Selecting from crystals that contain silicon by density

Goal: among 16 crystals that contain silicon, find one with a density of 6.8 g/cm³ within 0.4 g/cm³. Each candidate is calculated in turn with PW91 using SIESTA. Known values of mean atomic mass for the candidates are as follows.

```
candidate	mean atomic mass (u)
SiSn2C5 (R3m)	40.70
TaWSiGe (Pmm2)	116.38
Si9Sn (I-4m2)	37.15
Co2RuSi6 (Immm)	43.05
Pt2Si (P-62m)	139.41
Zr2SiGe3 (Cm)	71.40
Li18Si3Ge5 (P3m1)	22.01
V3Si (Pm-3n)	45.23
Si2Ge5Sn (P3m1)	67.25
W2SiGe (Pmm2)	117.10
Ni7IrSi8 (Cm)	51.73
BaSrSi12 (Amm2)	40.14
TiNi2IrSi4 (Pm)	58.73
SnSiO4 (I4_1/a)	35.13
SiC (wurtzite)	20.05
YNi2Si2 (I4/mmm)	52.49
```

The choice is guided by earlier results for crystals that contain silicon: where the mean atomic mass is higher, the density is mostly higher too. For SiSn2C5, the first candidate, the density is 5.3 g/cm³. Below target, so the search moves to a higher mean atomic mass: YNi2Si2 at 52.49 u gives 5.8 g/cm³. Linear estimate: a mean atomic mass near 76.07 u. The closest remaining candidate is Zr2SiGe3 at 71.40 u, which yields 6.5 g/cm³. This is the crystal that was looked for. It meets 6.8 g/cm³, and the search needed three runs.